A search among crystals that contain gallium for a given density

This search covers 13 crystals that contain gallium. We seek a density of 5.706 g/cm³ within 0.200 g/cm³. Each candidate is calculated in turn with SevenNet-l3i5 in SevenNet. We already know the mean atomic mass of all candidates. The table shows it.

| candidate | structure | mean atomic mass (u) |
|---|---|---|
| MgZnGa4O8 | F-43m | 35 |
| Na8NbGaO8 | C2/m | 26 |
| GaAg2 | P-62m | 95 |
| AlGaIn4Bi4P2 | C222 | 121 |
| AlGa2AsN4 | P-42m | 37 |
| MnGaFe2 | Heusler | 59 |
| AlGa2SbAs2 | I-4m2 | 73 |
| Ga2CuAgTe2SeS | P1 | 85 |
| TaGa6W | C2/m | 98 |
| GaAl3N4 | P-43m | 26 |
| ScAl2GaN4 | P4mm | 28 |
| Al2GaInTe3Se | Immm | 88 |
| CaGa2 | P6_3/mmc | 60 |

The choice follows a trend from earlier results for crystals that contain gallium: where the mean atomic mass is higher, the density is mostly higher.

A first calculation, for Na8NbGaO8, gives 2.812 g/cm³. Since the value is too low, we try AlGa2SbAs2. Its mean atomic mass of 73 u is higher. The result is 4.735 g/cm³. The last two results suggest, by a linear estimate, a mean atomic mass of about 97 u. TaGa6W is closest among those left, at 98 u. It yields 10.477 g/cm³. Linear estimate: a mean atomic mass of about 77 u. Nearest remaining candidate: Ga2CuAgTe2SeS, at 85 u. Result: 5.412 g/cm³. By a straight line through the last two points, the target lies near a mean atomic mass of 86 u. We take Al2GaInTe3Se, with 88 u, and obtain 5.656 g/cm³. Al2GaInTe3Se meets the target of 5.706 g/cm³ with 5.656 g/cm³. This took five runs.